**Locating a wanted shear modulus among crystals of space group Amm2 that contain tin**

Among 12 crystals of space group Amm2 that contain tin, which one has a shear modulus of 31 GPa to within 3 GPa? I find out by calculating candidates one by one with SevenNet-0, in SevenNet 0.13.0.

The formation energy of each candidate is known from earlier calculations and is listed below.

```
candidate    formation energy (eV/atom)
LiNi3Cu3Sn                      -0.0595
Sr5CaGeSnO2                     -1.5141
SrCa5GeSnO2                     -1.6053
Sc3CdAg2Sn3                     -0.4633
BaCaSn2O6                       -2.1910
Cu2AgSn                          0.0376
CoNiCu4Sn2                      -0.0208
MgSiSnO5                        -2.1816
Al4SiSnO10                      -2.6559
Si2GeSnO8                       -2.0100
Sc3Cd2AgSn3                     -0.4288
KTiSn2O6                        -1.9100
```

Among crystals of space group Amm2 that contain tin, a higher formation energy has mostly gone with a lower shear modulus in earlier results. I let this guide which candidate to try.

I start with Sc3Cd2AgSn3 and obtain 4 GPa. Too low. I therefore pick Sr5CaGeSnO2, whose formation energy is lower at -1.5141 eV/atom, and obtain 22 GPa. A straight line through the last two results puts the target at a formation energy of about -2.0568 eV/atom. Of the candidates left, Si2GeSnO8 comes nearest with -2.0100 eV/atom, and it gives 126 GPa. From the last two results, a straight line points to a formation energy of about -1.5570 eV/atom. I take SrCa5GeSnO2, whose formation energy of -1.6053 eV/atom is the closest remaining, and get 30 GPa. This is the crystal I was looking for.